For AlGa2N3 (P6_3mc), the density should reach 5.43 g/cm³, within 0.01 g/cm³. The biaxial strain in the (10-10) plane needed is found with PBEsol in VASP. The choice is limited to -3, -2, -1 and 0 %, since runs are possible only there.

The first run, at -2 %, gives 5.36 g/cm³. The value so far is too low. Since stretching a crystal usually lowers its density, the next setting is -3 %, which gives 5.43 g/cm³. This is within the tolerance, so the search ends after two runs.